A target maximum zone-centre phonon frequency without LO shift among crystals that contain zirconium

Which of these 11 crystals that contain zirconium reaches a maximum zone-centre phonon frequency without LO shift of 343.88 cm⁻¹, within 20.00 cm⁻¹? We find out by running r2SCAN+D3(BJ) in the unnamed plane-wave code on one candidate after another.

Earlier calculations give us the mean nearest-neighbour distance of every candidate, listed below.

| candidate | structure | mean nearest-neighbour distance (Å) |
|---|---|---|
| ZrHf3S8 | P-3m1 | 2.54 |
| ZrO2 | I4_1/amd | 2.07 |
| ZrSnS4 | P2/m | 2.55 |
| Lu2Zr2O7 | Fd-3m | 2.12 |
| ZrTiS6 | Pm | 2.29 |
| ZrTe2 | R-3m | 2.90 |
| Zr3HfS8 | P-4m2 | 2.53 |
| ZrSnTe4 | P-3m1 | 2.92 |
| ZrS3 | P2_1/m | 2.34 |
| Zr3HfO8 | P-42m | 2.07 |
| Zr3Te5Se | R3 | 2.80 |

Among crystals that contain zirconium, a larger mean nearest-neighbour distance mostly goes with a lower maximum zone-centre phonon frequency without LO shift, according to earlier results. That helps us pick the next candidate.

The first candidate is ZrTe2, and its maximum zone-centre phonon frequency without LO shift comes out as 224.56 cm⁻¹.

That is too low, so next we take a crystal with a smaller mean nearest-neighbour distance: ZrSnS4, whose mean nearest-neighbour distance is 2.55 Å. It gives 337.50 cm⁻¹.

This is the crystal we were looking for, found after two runs.